## Search of crystals of space group P-43m that contain arsenic for a crystal of given formation energy

This brief looks among 11 crystals of space group P-43m that contain arsenic for one with a formation energy of -0.1255 eV/atom, with a tolerance of 0.0100 eV/atom. Runs use PET-OMat-S+D3(BJ) in UPET, one candidate at a time.

For each candidate, the mean nearest-neighbour distance is already known from earlier calculations:

| candidate | mean nearest-neighbour distance (Å) |
|---|---|
| Al4SbAs3 | 2.49 |
| Al4As3P | 2.41 |
| Ga4SbAs3 | 2.50 |
| Al4Sb3As | 2.56 |
| Ga3InAs4 | 2.50 |
| In4SbAs3 | 2.68 |
| Al4AsP3 | 2.38 |
| In4As3P | 2.60 |
| Ga4As3P | 2.41 |
| In4AsP3 | 2.57 |
| In4Sb3As | 2.74 |

I rely on a trend from earlier results for crystals of space group P-43m that contain arsenic: those whose mean nearest-neighbour distance is larger mostly have a formation energy that is higher. The first candidate is Al4SbAs3, and its formation energy comes out as -0.2970 eV/atom. Since the value falls short, I move to a larger mean nearest-neighbour distance and choose In4As3P (2.60 Å). The result is -0.1669 eV/atom. A straight line through the last two results puts the target at a mean nearest-neighbour distance of about 2.64 Å. Of those left, In4SbAs3 comes nearest (2.68 Å), and it gives -0.1186 eV/atom. That puts it within the tolerance of the target, so this is the crystal sought, found after three runs.